Selecting one of the crystals that contain tungsten by formation energy

Among 10 crystals that contain tungsten, I searched for one with a formation energy within 0.030 eV/atom of −0.448 eV/atom, calculating the candidates one at a time with rVV10 in the unnamed code.

The table below lists the volume per atom of each candidate, taken from earlier calculations.

```
candidate,structure,volume per atom (Å³)
V3WTe4Se4,P3m1,23.797
ReW3TeS7,P3m1,19.305
W3Te5Se,Cm,25.948
Re2W2Te7Se,P3m1,26.192
ZnWO4,C2/c,12.395
NbWMo2Se8,P-6m2,21.718
PtWSe4,P3m1,22.549
ReWTeS3,P2_1/m,20.573
WMoTe4,Pmma,26.620
TaW3Te4Se4,P3m1,24.332
```

I relied on a trend seen in earlier results for crystals that contain tungsten: where the volume per atom is larger, the formation energy is mostly higher as well. The first candidate is WMoTe4, and its formation energy comes out as −0.077 eV/atom. The result lies above the target, so the next candidate was V3WTe4Se4, with a smaller volume per atom of 23.797 Å³. Its result is −0.367 eV/atom. A straight line through the last two results puts the target at a volume per atom of about 23.009 Å³. Of the remaining candidates, PtWSe4 comes nearest, at 22.549 Å³. It gives −0.218 eV/atom. Here the result for PtWSe4 went against the rule of thumb, away from the target. Since the volume per atom does not settle it, the search continues. Since the result is too high, the next candidate has a smaller volume per atom. I chose ReWTeS3 (20.573 Å³), which gives −0.442 eV/atom. So this is the crystal that the search was meant to find, reached after four runs.